At what pressure is the minimum direct gap of AlGaIn2O6 (P-6m2) equal to 2.57 eV, within 0.03 eV? We answer with WC runs in FLEUR. The geometries come from an earlier relaxation with another method, LDA. Only the settings 0, 2, 4 and 8 GPa can be used for runs.

We begin at 8 GPa and obtain 2.65 eV.

An end setting was used first and its value is too high. Only one side is left to search, and 4 GPa comes next, with 2.51 eV. Neither 4 GPa nor 8 GPa is within the tolerance, although 2.57 eV lies between their results. Of the two, 4 GPa is closer, with 2.51 eV. Straight-line interpolation puts the target at about 5.7 GPa.